## Which of the crystals that contain oxygen has the wanted minimum direct gap

The task is to find, among 13 crystals that contain oxygen, a crystal with a minimum direct gap of 4.6 eV, give or take 0.1 eV. We compute the candidates one by one with PBE in VASP 6.6.1.

Here is the formation energy of each candidate, taken from earlier calculations.

```
candidate,structure,formation energy (eV/atom)
ZnHgC2O6,R-3,-1.19
ZrHfO4,P2_12_12,-3.49
CdSnO2,Pm,-1.09
HfSiN2O,P2_1,-1.83
LuSbO4,P2_12_12,-2.30
ZrSnO4,Pnc2,-2.51
Lu2O3,R-3c,-3.67
MgZn5O6,P3m1,-1.64
Zr2InAgO6,I-42m,-2.27
CsSbH2O4,P2_1,-1.28
HfGeO4,Pmmm,-2.49
Sn3PO4F3,R3,-2.05
BaSrSb4O12,P2/m,-1.91
```

Among crystals that contain oxygen, formation energy and minimum direct gap mostly move in opposite directions: a higher formation energy tends to mean a smaller minimum direct gap. This guides our choice. First candidate: LuSbO4, with 1.5 eV. That falls short. A lower formation energy should help, so we take Lu2O3 with -3.67 eV/atom. It yields 4.6 eV. This crystal is the one we were looking for.